## Which share of Se replaced by P gives LaSe (rock salt) the density of states near the Fermi level we want?

For LaSe (rock salt), which share of Se replaced by P gives a density of states near the Fermi level of 0.51 states/eV per atom, within 0.02 states/eV per atom? I find out by running PBEsol calculations in FLEUR MaX-R8.1. I can only run the calculations at 0, 25, 50 and 75 %, so the answer must be picked from these settings.

My first run, at 50 %, gives 0.39 states/eV per atom. This is too low, and one run does not tell me which way to go. So I make a second run at 25 %, which gives 0.50 states/eV per atom. That is close enough to 0.51 states/eV per atom, and the search ends.